# Matching a wanted shear modulus across crystals of space group I4mm that contain oxygen

The question here is which of 16 crystals of space group I4mm that contain oxygen has a shear modulus of 40 GPa, within 5 GPa. The shear modulus is calculated for one candidate at a time with PBEsol in the unnamed code.

The table below lists the formation energy of each candidate, as known from earlier calculations.

```
candidate       formation energy (eV/atom)
BaSr3Sb2O                          -1.6392
ZrTi2N2O                           -2.0663
Th4Se3SO4                          -3.0086
Sr2Ca2BiSbO                        -1.6574
BaCa3Sb2O                          -1.6842
BaSr2CaSb2O                        -1.6094
Ba3SrNb2Al2O12                     -3.0123
BaSrCa2Sb2O                        -1.7029
Y4Cu4Se3SO4                        -2.0419
HfTi2N2O                           -2.0692
LaBiTeO2                           -1.9792
Y4Cu4SeS3O4                        -2.0815
Th4SeS3O4                          -3.0813
Ac4Br3ClO4                         -3.1368
KNa2AgO2                           -0.9985
Na2TlAgO2                          -0.8124
```

Since, among crystals of space group I4mm that contain oxygen, the shear modulus has mostly been lower where the formation energy is higher, the workflow takes this into account when choosing the next candidate.

Beginning with LaBiTeO2, the workflow obtains a shear modulus of 34 GPa. The result falls short of the target, so the search moves to Y4Cu4SeS3O4, whose formation energy of -2.0815 eV/atom is lower. It gives 44 GPa. With this value the crystal meets the requirement, and no further candidates need to be calculated.